**Crystals that contain oxygen with a given density**

Which of 9 crystals that contain oxygen has a density of 5.7 g/cm³, within 0.1 g/cm³? The density is calculated for one candidate at a time with RPBE in the unnamed code. Each candidate's mean atomic mass, known in advance, is given below.

```
candidate           mean atomic mass (u)
BaSrHfTiO6 (F-43m)                 54.73
Al2GaInO6 (R3)                     33.45
KLa2TaO6 (P4mm)                    59.39
Ba2FeMoO6 (Fm-3m)                  52.24
ZrO2 (P4_2/mnm)                    41.07
Ba2ZnMoO6 (Fm-3m)                  53.20
TiWCO (R3m)                        64.93
KTaAl2O6 (P4mm)                    37.00
Ba2MnMoO6 (I4/mmm)                 52.15
```

The choice is guided by earlier results for crystals that contain oxygen, in which the density is mostly higher where the mean atomic mass is higher. Calculation begins with BaSrHfTiO6, whose density is 6.5 g/cm³. The value is too high. Ba2FeMoO6 is calculated next, because its mean atomic mass of 52.24 u is lower. The result is 6.3 g/cm³. The last two results, joined by a straight line, point to a mean atomic mass near 44.77 u. Among those left, ZrO2 (P4_2/mnm) at 41.07 u is closest, and it gives 5.1 g/cm³. To raise the result, Ba2MnMoO6, with a higher mean atomic mass of 52.15 u, is calculated next: 6.0 g/cm³. The results so far and the search rule place the sought crystal at a mean atomic mass between 41.07 u and 52.15 u, but none of the remaining candidates falls in this range. The closest result, 6.0 g/cm³, was obtained for Ba2MnMoO6.